Strain along [0001] under uniaxial stress as a control on the volume per atom of Zr5CuSn3 (P6_3/mcm)

This exercise finds the strain along [0001] under uniaxial stress giving Zr5CuSn3 (P6_3/mcm) a volume per atom of 21.357 Å³, within 0.030 Å³. All runs are r2SCAN calculations in VASP. The choice of settings is limited to -1.5, 0, +1.5 and +3 %.

We start at -1.5 % and obtain 20.951 Å³. It is known that stretching a crystal usually gives it more volume. The value so far is too low, so the next run uses 0 %, with a result of 21.150 Å³. The last two runs define a line that meets the target near +1.6 %. Running at +1.5 %, the nearest setting, gives 21.346 Å³. The target is reached at +1.5 %, with 21.346 Å³. This took three runs.

All runs from this section are collected in the following table in the order they were carried out.

\begin{tabular}{lr}
\hline
strain (\%) & volume per atom (Å³) \\
\hline
-1.5 & 20.951 \\
0 & 21.150 \\
1.5 & 21.346 \\
\hline
\end{tabular}